For Hf3Nb3Al2C4 (P3m1) I wanted the pressure at which the volume per atom reaches 13.780 Å³, within 0.030 Å³. I searched for it with PBEsol calculations in VASP 6.6.1. The available settings are 0, 2, 4, 6 and 8 GPa. No runs are possible between or beyond these values.

I started at 0 GPa, which gave 14.045 Å³. The current value is too high. Pressure lowers the volume per atom, so I chose 2 GPa as the next setting. It gave 13.899 Å³.

A straight line through the last two runs reaches the target at about 3.6 GPa. The nearest setting available is 4 GPa, and it gave 13.760 Å³. Since this lies within the tolerance, no further runs were needed. The search took three runs in total.